Calculations with SevenNet-l3i5 in SevenNet 0.13.0 search 13 crystals that contain copper for an elastic constant C11 of 160.1 GPa, within 9.0 GPa. One candidate is calculated at a time.

The volume per atom of every candidate is known from earlier calculations. It is listed in the following table.

| candidate | structure | volume per atom (Å³) |
|---|---|---|
| AlCuPtRu2 | I4mm | 13.49 |
| AlGaCu | half-Heusler | 16.25 |
| Cu6AuSn | P4/mmm | 13.90 |
| CuCl | wurtzite | 19.69 |
| Cu2S | antifluorite | 14.26 |
| AlGa3Cu4O8 | P-3m1 | 11.05 |
| ScGaCu2O4 | P-3m1 | 12.18 |
| TiCu | CsCl type | 14.60 |
| Lu4Zn2CuIr | R-3m | 20.16 |
| Al2CuAuO4 | P-6m2 | 10.88 |
| Co2NiCu | I4/mmm | 11.10 |
| KCuCl2 | P4/mmm | 24.16 |
| Al3CuRh | P-3m1 | 15.45 |

Among crystals that contain copper, a larger volume per atom mostly goes with a lower elastic constant C11, according to earlier results. The search made use of this.

The first calculation, for AlGaCu, gives 116.0 GPa. This lies below the target. A smaller volume per atom is needed. Cu2S has 14.26 Å³ and gives 113.5 GPa. The value for Cu2S moved away from the target, against expectation. The volume per atom is therefore not the whole story. The search goes on. Since the result falls short of the target, the next candidate has a smaller volume per atom. This is ScGaCu2O4 (12.18 Å³), which gives 191.4 GPa. A straight line through the last two results puts the target at a volume per atom of about 13.02 Å³. Of the remaining candidates, AlCuPtRu2 comes nearest, with 13.49 Å³. It gives 349.6 GPa. Contrary to the rule of thumb, AlCuPtRu2 gives a result further from the target. The volume per atom does not account for everything. The search continues. Since the result is too high, we choose Cu6AuSn, whose volume per atom of 13.90 Å³ is larger. The calculation gives 165.4 GPa. This crystal is the one sought. The search needed five runs in total.